Among 11 crystals that contain oxygen, we want one whose effective electron mass is 0.491 mₑ, within 0.020 mₑ. The effective electron mass comes from LDA calculations in SIESTA, one crystal at a time. Before these calculations, the structures were relaxed with a different method, PBE.

Earlier calculations give the minimum direct gap of each candidate. The table lists them.

```json
[
  {"candidate": "AlGaIn2O6", "structure": "Cm", "minimum direct gap (eV)": 1.21},
  {"candidate": "CaZn2SnO4", "structure": "C2/m", "minimum direct gap (eV)": 1.37},
  {"candidate": "KSn2BiO6", "structure": "Amm2", "minimum direct gap (eV)": 1.34},
  {"candidate": "TiSnPb2O6", "structure": "P4/mmm", "minimum direct gap (eV)": 1.81},
  {"candidate": "Mg2ScGa3O8", "structure": "Cm", "minimum direct gap (eV)": 2.39},
  {"candidate": "HfSiO4", "structure": "F-43m", "minimum direct gap (eV)": 5.09},
  {"candidate": "Ba2CaHf3O9", "structure": "P4/mmm", "minimum direct gap (eV)": 3.70},
  {"candidate": "ZrHf3O8", "structure": "Cmmm", "minimum direct gap (eV)": 3.50},
  {"candidate": "BaZr2PbO6", "structure": "Pmm2", "minimum direct gap (eV)": 3.36},
  {"candidate": "HfGeO4", "structure": "P-4m2", "minimum direct gap (eV)": 0.84},
  {"candidate": "MgHfO3", "structure": "Cm", "minimum direct gap (eV)": 3.53}
]
```

We use a trend from earlier results. In crystals that contain oxygen, a larger minimum direct gap usually comes with a larger effective electron mass.

The search begins with CaZn2SnO4, which gives 0.284 mₑ.

The result is too low. Next comes a crystal with a larger minimum direct gap. We take Mg2ScGa3O8 (2.39 eV) and get 0.293 mₑ.

The result is too low, so we go to a larger minimum direct gap. The next candidate is BaZr2PbO6 (minimum direct gap 3.36 eV). We get 0.660 mₑ.

The search ends here without a match. From the results so far and the search rule, the wanted crystal should have a minimum direct gap between 2.39 eV and 3.36 eV. No untried candidate lies in that range. The closest result was for BaZr2PbO6, with 0.660 mₑ.